At which pressure does the minimum optical phonon frequency of Co2NiIr (P4/mmm) come to 131.12 cm⁻¹, within a tolerance of 0.90 cm⁻¹? To answer this, a series of PBE calculations was run in VASP. Calculations are available only at 0, 4, 8, 12 and 16 GPa, so the answer can be given only in terms of these settings.

A first calculation at 0 GPa gives a value of 117.25 cm⁻¹.

With the first run at one end of the range producing a value that was too low, only settings lying on one side were left to examine. Of these, 4 GPa came next, and the result was 121.94 cm⁻¹.

A linear estimate based on the last two runs puts the target near 11.8 GPa. Since the closest setting available is 12 GPa, the run is made there, with a result of 131.21 cm⁻¹.

The result is thus within the tolerance, which concludes the search after three runs.